Which of 13 crystals that contain calcium has a band gap of 1.4 eV, within 0.1 eV? To answer this, the band gap was calculated for one candidate at a time with PBEsol in GPAW. For reference, the table below lists the mean nearest-neighbour distance of all candidates, taken from earlier calculations.

| candidate | mean nearest-neighbour distance (Å) |
|---|---|
| Ca2AsI (R-3m) | 3.0057 |
| CaMnNiP2 (I-4m2) | 2.3787 |
| CaMgO4 (P2_1/c) | 1.7134 |
| CaAl2Si2 (P4mm) | 2.6150 |
| Ca4Li2ZnCd (R-3m) | 3.2287 |
| CaTa2SnO7 (Imma) | 2.0603 |
| CaZn3F8 (Pm-3m) | 2.1948 |
| CaHfAl2O6 (R32) | 1.9353 |
| CaTl3 (Cu3Au type) | 3.3596 |
| Ca2SO (P4/mmm) | 2.6457 |
| Sr4Ca4Ge3Sn (Pm) | 3.1301 |
| CaSe (rock salt) | 2.9379 |
| Ca3ZrTi2O9 (P-3m1) | 2.0541 |

Since, for crystals that contain calcium, a larger mean nearest-neighbour distance has mostly been found together with a smaller band gap, this trend served as a guide for the choice. To begin, CaTl3 is taken, giving a band gap of 0.0 eV. Since the value is below the target, the next choice is Ca2AsI, whose mean nearest-neighbour distance is smaller at 3.0057 Å. The result is 1.4 eV. This matches 1.4 eV within the tolerance, and the search ends with this crystal.